## Finding the biaxial strain in the (100) plane for a set volume per atom in Zr2TiPtSi4 (Pm)

The task is to find the biaxial strain in the (100) plane that brings the volume per atom of Zr2TiPtSi4 (Pm) to 16.48 Å³, within 0.03 Å³. Each run uses PBE in VASP 6.6.1. Runs are possible at -1, 0, +1 and +2 % only.

At -1 %, the first calculation gives 16.13 Å³. The current value is too low. It is known that stretching a crystal usually gives it more volume. This points the search to 0 %, and the run there gives 16.31 Å³. The last two runs, joined by a straight line, point to about +0.9 %. The search takes +1 %, the nearest available, and obtains 16.49 Å³. This lies within the tolerance, so the search stops here.